## Selection of crystals of space group R3 by volume per atom

Among 10 crystals of space group R3, one with a volume per atom of 16.7 Å³, within 0.3 Å³, was sought. Candidates were calculated one after another with r2SCAN+rVV10, using VASP. The following table gives the known mean atomic mass of each candidate.

| candidate | mean atomic mass (u) |
|---|---|
| PdIClO8 | 36.07 |
| Ru4Si3Sn | 75.91 |
| Ca2TiSnO6 | 34.27 |
| NiIClO8 | 31.73 |
| Ru4Si3Pb | 86.97 |
| Co2P2Se3S3 | 51.29 |
| PtIClO8 | 44.13 |
| Hf3Ge3N8 | 61.82 |
| Al5BN6 | 19.15 |
| Ni2As2Se3S3 | 60.03 |

Earlier results for crystals of space group R3 showed that those with a higher mean atomic mass mostly had a larger volume per atom, and this guided the choice of candidates.

The search began with Ni2As2Se3S3, which gave 19.7 Å³. Too high. The search moved to a lower mean atomic mass and chose PdIClO8, at 36.07 u, which gave 14.1 Å³. A linear estimate from the last two results placed the target near a mean atomic mass of 47.19 u. The closest candidate left was PtIClO8, with 44.13 u, which gave 14.2 Å³. Since the value fell short of the target, the next candidate was Co2P2Se3S3, with a higher mean atomic mass of 51.29 u. Its result was 19.0 Å³. After four runs, the search ended without a match. The results so far and the rule that guided the search placed the mean atomic mass of the wanted crystal between 44.13 u and 51.29 u, but none of the untried candidates fell in that range. The closest result was that of Co2P2Se3S3, at 19.0 Å³.